The question was at which biaxial strain in the (11-20) plane the minimum direct gap of ZnSnO3 (R3c) comes to 3.76 eV, within 0.01 eV. I answered it by calculations with PBE0 in VASP 6.6.1. The calculations used crystal structures that had previously been relaxed with HSE06. Please keep in mind that the runs are restricted to -0.75, 0, +0.75 and +1.5 %.

I began at 0 %, which gave 3.85 eV. The result is too high, but a single run cannot indicate the direction. A second run at +1.5 % gave 3.65 eV. A linear estimate from the last two runs places the target at about +0.68 %. I ran the nearest available setting, +0.75 %, and obtained 3.75 eV. With 3.75 eV at +0.75 %, the target of 3.76 eV is met, after three runs.